# Choosing the pressure that gives Te (Pm-3m) its target density

We seek the pressure at which Te (Pm-3m) has a density of 7.101 g/cm³ (tolerance 0.020 g/cm³). The density is calculated with PBEsol, using VASP 6.6.1. Only 0, 1.5, 3 and 4.5 GPa may be used as settings for the runs.

A first calculation at 0 GPa yields 6.771 g/cm³. So far the result is too low, and pressure raises the density. This points to 1.5 GPa, where we obtain 6.936 g/cm³. A straight line through the two latest results meets the target near 3.0 GPa, so the next run is at 3 GPa: 7.087 g/cm³. This is within the tolerance of the target, so the search ends here.